**Lattice parameter a of SiO2 (P6_3/mmc) as a function of share of Si replaced by Ti**

The aim was to find the share of Si replaced by Ti at which the lattice parameter a of SiO2 (P6_3/mmc) reached 5.3724 Å, within 0.0300 Å. This was answered with PBEsol calculations in VASP. Runs were possible only at the following settings: 0, 25, 50, 75 and 100 %.

At 100 %, the first run gave 5.9034 Å. With the first run already at the end of the available settings and its result too high, only one side was left to search. The run at 75 % followed and gave 5.7168 Å. A linear estimate from the last two runs put the target at about 29 %. The run was made at 25 %, the nearest available, and gave 5.3811 Å. With this the target was reached within the tolerance. The search took three runs in total.